At which strain along [001] under uniaxial stress does the density of Mg2CdPI2Cl (P4/mmm) reach 4.463 g/cm³, within 0.005 g/cm³? We answer this with PET-OMAD-S calculations in UPET 0.3.1. Keep in mind that runs exist for -2, -1, 0, +1 and +2 % only.

Our first run is at +1 %. The result is 4.411 g/cm³. The current value is too low. We know that stretching a crystal usually lowers its density. That points to 0 % as the next setting, and it gives 4.434 g/cm³. Drawing a straight line through the last two results, we expect the target at about −1.3 %. We run at the closest available setting, −1 %, and get 4.460 g/cm³. We are within the tolerance now, so the search stops here after three runs.